Finding the biaxial strain in the (0001) plane that gives W2C (P-31m) a target volume per atom

At which biaxial strain in the (0001) plane does the volume per atom of W2C (P-31m) reach 12.463 Å³, within 0.010 Å³? Calculations with r2SCAN in GPAW answer this. Calculations are available only at the following settings: -2.25, -1.5, -0.75 and 0 %.

Starting at -0.75 %, the run gives 12.375 Å³.

The value so far is too low. Since stretching a crystal usually gives it more volume, the next run moves to 0 %, which gives 12.468 Å³. With this value inside the tolerance, no further runs are needed.